Which of 10 crystals of space group I4mm reaches a formation energy of -2.01 eV/atom within 0.07 eV/atom? I address this with PBEsol calculations in VASP 6.6.1, one candidate after another. For each candidate, earlier calculations provide the mean nearest-neighbour distance, which I list below.

\begin{tabular}{lr}
\hline
candidate & mean nearest-neighbour distance (Å) \\
\hline
Al3CoCu & 2.4924 \\
FeCoPd & 2.4543 \\
LaAl3Cu & 2.5774 \\
CaMn2AsP & 2.4202 \\
BaMgIrO4 & 2.0432 \\
HfTiCu2Ge2 & 2.5546 \\
InCuAg & 2.7287 \\
ReWMo2O12 & 1.8214 \\
InNiAg & 2.6533 \\
AlCuSn & 2.6799 \\
\hline
\end{tabular}

Earlier results for crystals of space group I4mm show that those with a larger mean nearest-neighbour distance mostly have a higher formation energy. I use this trend to guide the choice of the next candidate. The first candidate is CaMn2AsP, for which I obtain -0.70 eV/atom. Since the value is too high, the next candidate should have a smaller mean nearest-neighbour distance. I take ReWMo2O12 (1.8214 Å), which yields -1.96 eV/atom. I therefore take this crystal as the one I was looking for, since its result meets the target within the tolerance. In total I made two runs.